Out of 9 crystals of space group C222, we look for a crystal whose density comes to 2.9 g/cm³, allowing 0.3 g/cm³. Its density is computed candidate by candidate with RPBE in SIESTA. The mean atomic mass is already known for every candidate, and the table below lists it.

| candidate | mean atomic mass (u) |
|---|---|
| CuAg3Au8 | 163.6 |
| Nb2WGe6 | 89.5 |
| Al8CuAg3 | 50.3 |
| ZrSi2O6 | 27.0 |
| V2WGe6 | 80.2 |
| Ta2WGe6 | 109.1 |
| HfSi2O6 | 36.7 |
| Hf2SnO6 | 63.5 |
| CuAuSn8 | 121.0 |

The choice of candidates is guided by what earlier results show for crystals of space group C222, namely that those with a higher mean atomic mass mostly have a higher density.

The first candidate is CuAg3Au8, and its density comes out as 13.9 g/cm³. Since the value lies above the target, we turn to a crystal with a lower mean atomic mass, namely HfSi2O6 with 36.7 u, and obtain 3.5 g/cm³. A linear estimate from the last two results places the target at a mean atomic mass of roughly 29.4 u. Among those left, ZrSi2O6, with 27.0 u, is nearest, and its result is 2.5 g/cm³. At this point the search comes to an end without finding the crystal it was after. Both the guiding rule and the earlier results indicate a mean atomic mass between 27.0 u and 36.7 u, but among the candidates not yet tried there is none whose mean atomic mass lies between these bounds. The closest of the computed values was that of ZrSi2O6, namely 2.5 g/cm³.